We are looking for a crystal among 8 crystals that contain indium whose minimum direct gap is 0.4 eV to within 0.1 eV. The minimum direct gap is calculated for one candidate after another, using vdW-DF-cx in VASP. Keep in mind that a different method, PBEsol, was used to relax the crystal structures before these calculations were done.

The mean atomic mass is already known for every candidate and is listed in the table below.

\begin{tabular}{lr}
\hline
candidate & mean atomic mass (u) \\
\hline
Sc4InN5 (R-3m) & 36.47 \\
ScInO3 (P6\_3/mmc) & 41.55 \\
ScInN2 (P4/mmm) & 46.95 \\
GaIn3AsP3 (Amm2) & 72.75 \\
In2O3 (R-3c) & 55.53 \\
InAgO2 (R-3m) & 63.67 \\
GaIn3P4 (Cm) & 67.26 \\
GaIn2N3 (Immm) & 56.90 \\
\hline
\end{tabular}

For crystals that contain indium, earlier results show that the mean atomic mass and the minimum direct gap mostly move in opposite directions, so that a higher mean atomic mass goes with a smaller minimum direct gap. We used this trend to pick the next candidate. The first candidate is In2O3, and its minimum direct gap comes out as 1.3 eV. The result is above the target. Following the rule of thumb, we turn to a higher mean atomic mass and try GaIn3AsP3 (72.75 u), which gives 0.4 eV. So this is the crystal that was sought, and the search ends at this point.